**Screening films that contain gallium for a target ionisation energy**

Suppose an ionisation energy of 5.708 eV is required, within 0.100 eV. Which of 12 films that contain gallium provides it? We calculate candidates one at a time, using GPAW with PBE. These values were computed on structures relaxed beforehand with PBEsol.

For each candidate, the band gap from earlier calculations is listed here.

```
candidate           crystal structure                     film  band gap (eV)
GaPO4(110)                     C222_1                    5.0 Å           4.59
Al2Ga2AsP2Cl3(100)                  –  10 Å, As at the surface           1.34
Al2GaInS6(010)                     Cm                    5.5 Å           1.84
AlGaAsN(11-20)                   P3m1                    3.6 Å           2.27
Ga2AsP(11-20)                     R3m                    3.9 Å           1.72
GaCuSeS(010)                       Cc                    3.8 Å           2.09
Ga2InSb3(100)                    Imm2                    4.4 Å           1.05
Al3GaO6(11-20)                    R-3                    9.7 Å           3.18
Al2GaInP4(010)                     Cm                    3.9 Å           2.04
GaN(110)                  zinc blende                    6.4 Å           1.72
Ga2AsN(11-20)                    P3m1                    5.4 Å           0.58
Al2GaN3(010)                        –  14 Å, Al at the surface           2.34
```

Among films that contain gallium, earlier results show that the ionisation energy is mostly higher where the band gap is larger. This rule guides the search. For Ga2AsP(11-20), the first candidate, the result is 5.393 eV. Too low, then. Next is GaCuSeS(010), whose band gap of 2.09 eV is larger, and it yields 5.641 eV. This is the crystal we were looking for, so the search ends.